Using r2SCAN in the unnamed plane-wave code, we went through 12 crystals that contain tellurium one candidate at a time, looking for one with a band gap of 1.206 eV, within 0.050 eV. Earlier calculations give the mean nearest-neighbour distance for every candidate, as summarised in the following table.

```
candidate     structure  mean nearest-neighbour distance (Å)
LiBiTeO6           Imma                               2.0075
Ge4TeSe2S5           Cm                               2.4593
Lu2SnTe           I-42d                               2.9223
CuAgHgSiTe4         I-4                               2.6208
Y5ScAs3Te3           Cm                               2.8800
AlGa3Te2S4           Cm                               2.3458
BeTe          rock salt                               2.6847
LuTe            WC type                               3.0493
Zn2CdTe2S            Cm                               2.4870
ZnCu2GeTeSe3         P1                               2.4301
HgCdTe2            P3m1                               2.8414
InCuTe2           P-4m2                               2.6485
```

For crystals that contain tellurium, earlier results indicate that the band gap is mostly smaller where the mean nearest-neighbour distance is larger. We rely on this when choosing candidates. First in line is CuAgHgSiTe4. Its band gap is 0.189 eV. This is too low, so we turn to a crystal with a smaller mean nearest-neighbour distance: AlGa3Te2S4, whose mean nearest-neighbour distance is 2.3458 Å. It gives 2.429 eV. A straight line through the last two results puts the target at a mean nearest-neighbour distance of about 2.4959 Å. Of the candidates left, Zn2CdTe2S comes nearest, with 2.4870 Å, and it gives 1.189 eV. This meets the target of 1.206 eV within the tolerance, so the search ends with this crystal.